The aim here is to find the strain along [010] under uniaxial stress at which TiSi (Cmmm) attains a mean nearest-neighbour distance of 2.635 Å, to within 0.001 Å. The mean nearest-neighbour distance is computed with PBE in VASP. No settings other than -1, 0, +1 and +2 % were considered in the runs.

At -1 %, the initial run returns 2.642 Å. A value that is too high at the very end of the range leaves only one direction open. The search accordingly moves to 0 %, where the result is 2.635 Å. With the result now inside the tolerance, the search ends. It required two runs in all.